### Crystals that contain aluminium: screening by formation energy

Which of 13 crystals that contain aluminium has a formation energy of -2.8128 eV/atom, within 0.1000 eV/atom? Candidates are calculated one at a time with MACE-MPA-0 in MACE. Known mean nearest-neighbour distances of the candidates, taken from earlier calculations:

| candidate | structure | mean nearest-neighbour distance (Å) |
|---|---|---|
| Sc2Al3BiO9 | Cmmm | 1.94 |
| Sc2AlN3 | Immm | 2.13 |
| Al5Ni | C2/m | 2.66 |
| BaZrAl4Si2Ge2 | P2/m | 2.59 |
| Hf3Cr2Al3 | P6_3/mcm | 2.66 |
| Lu2AlSi2 | Immm | 2.65 |
| AlInS3 | C2/m | 2.42 |
| AlGa2SbAs2 | I-4m2 | 2.52 |
| LaAl2BiO6 | P4/nbm | 2.04 |
| SrHfAl2O6 | P-3m1 | 1.93 |
| LuAlO3 | Imma | 1.95 |
| AlGa2SbAs2 | Imm2 | 2.51 |
| Al2InBSb2AsP | Pm | 2.37 |

Earlier results for crystals that contain aluminium show that those with a larger mean nearest-neighbour distance mostly have a higher formation energy. This guides the choice among the candidates.

Starting with AlGa2SbAs2 (I-4m2), the result is -0.3127 eV/atom.

Too high. Next is LuAlO3, which has a smaller mean nearest-neighbour distance (1.95 Å), giving -3.4734 eV/atom.

The linear estimate from the last two results is a mean nearest-neighbour distance of about 2.07 Å. Of the crystals left, LaAl2BiO6, at 2.04 Å, is nearest, and it gives -2.8241 eV/atom.

Close enough to -2.8128 eV/atom. This crystal is the one, found after three runs.